# A target elastic constant C11 among crystals of three elements

Here the search runs over 15 crystals of three elements, seeking an elastic constant C11 of 241.7 GPa within 10.0 GPa. We compute one candidate at a time, with MACE-MPA-0 in MACE 0.3.16.

The following table collects the mean nearest-neighbour distance of the candidates, as found in earlier calculations.

```
candidate           mean nearest-neighbour distance (Å)
MgCu2Sn (P6_3/mmc)                                 2.56
GaBO3 (R-3c)                                       1.51
Cs2SnI6 (Fm-3m)                                    3.22
InAgAu2 (F-43m)                                    2.91
MnRu2Sn (Heusler)                                  2.71
Ga3Sb2P (I-4m2)                                    2.55
AlCuPt (P3m1)                                      2.55
Fe3Co2Ni (P4/mmm)                                  2.47
Co4Ni3Cu (P-4m2)                                   2.49
MgCu3O4 (P-43m)                                    1.97
Co2NiCu (R3m)                                      2.47
NaBiSe2 (R3m)                                      2.76
Li4HgP2 (R-3m)                                     2.51
Sc3NO3 (R-3m)                                      2.07
AlInBi2 (R-3m)                                     3.02
```

In earlier results for crystals of three elements, candidates with a larger mean nearest-neighbour distance have mostly had a lower elastic constant C11, which points the search in a useful direction.

We calculate InAgAu2 first and obtain 80.8 GPa. To bring the value up, we pick Fe3Co2Ni, whose mean nearest-neighbour distance of 2.47 Å is smaller. This yields 242.2 GPa. The search is therefore over: this crystal meets the requirement.